Task: find the share of Cd replaced by Zn at which CdHgTeS (R3m) has a mean nearest-neighbour distance of 2.57 Å, give or take 0.02 Å. Each run uses PBEsol in VASP. We can only run the calculations at 0, 33.3, 66.7 and 100 %.

A first calculation at 66.7 % gives 2.48 Å. The value is below the target. To find out which way to move, we add a run at 33.3 %. This gives 2.52 Å.

The change was in the right direction but too small. At 0 %, further along, we get 2.60 Å. We stop here with no setting found. Between the neighbours 0 % and 33.3 %, the results straddle 2.57 Å. Neither is within the tolerance. 0 % is nearest, giving 2.60 Å. A straight line through both results hits the target at around 12 %.